The mean nearest-neighbour distance of PbO2 (rutile) as a function of share of Pb replaced by Sn

We look for the share of Pb replaced by Sn that brings the mean nearest-neighbour distance of PbO2 (rutile) to 2.18 Å, to within 0.01 Å, calculating with PET-OMAD-S in UPET. Only the settings 0, 25, 75 and 100 % were available for the calculations.

At 100 %, the first calculation gives 2.07 Å. With the first run at an extreme setting and its value too low, every remaining setting lies on one side of it. Of these, we take 75 % next, and it gives 2.08 Å.

That moved in the right direction, though not far enough. The next run is further on, at 25 %, with 2.11 Å. We are closer, but not there yet, so we continue in the same direction to 0 %, which gives 2.18 Å. With this result inside the tolerance, we can stop the search.